This memo records a search for the strain along [110] under uniaxial stress at which TaNbC2 (P4/mmm) reaches a Fermi velocity of 8.516 ×10⁵ m/s, give or take 0.008 ×10⁵ m/s. All runs use WC in FLEUR MaX-R8.1. Before these calculations, all structures had been relaxed with r2SCAN. Runs are available only at -0.75, 0, +0.75 and +1.5 %.

My first setting was 0 %, which gives 8.581 ×10⁵ m/s. That is too high, and one run does not tell me which direction to go, so I tried +1.5 % next. It gives 8.451 ×10⁵ m/s. A linear estimate from the last two points puts the target near +0.75 %. I ran the closest setting, +0.75 %, and got 8.520 ×10⁵ m/s. This value is acceptable, and I stopped the search.